Which of 9 films that contain tin has a surface energy of 0.31 J/m², to within 0.02 J/m²? To answer this, the surface energy is calculated for one candidate at a time, with PBE in VASP 6.6.1.

For each candidate, the mean nearest-neighbour distance is already known from previous calculations. These values are collected below.

| candidate | crystal structure | film | mean nearest-neighbour distance (Å) |
|---|---|---|---|
| NiSnAs2(11-20) | R3m | 6.0 Å | 2.361 |
| CsRbSnBr6(110) | F-43m | 3.9 Å | 2.867 |
| ZnAg2SnO4(010) | C2/m | 8.0 Å | 2.046 |
| InAu2SnSb2(11-20) | R3m | 7.3 Å | 2.847 |
| Cd2Sn3O8(100) | C2/m | 10.6 Å | 2.100 |
| Cu3AuSn4(10-10) | P-3m1 | 11.0 Å | 2.628 |
| InAgSn(11-20) | P3m1 | 8.5 Å | 2.920 |
| ZnPtSn2(11-20) | P-3m1 | 6.6 Å | 2.674 |
| GeSnO4(001) | P2_1/c | 9.9 Å | 1.903 |

Earlier results for films that contain tin show that those with a larger mean nearest-neighbour distance mostly have a lower surface energy. This guides the choice of the next candidate.

1. The first candidate is ZnPtSn2(11-20), whose surface energy comes out as 0.74 J/m².
2. The result is above the target. We therefore move to a larger mean nearest-neighbour distance and take InAgSn(11-20) (2.920 Å), which gives 0.30 J/m².

Since this agrees with 0.31 J/m², the crystal sought has been found, after two runs.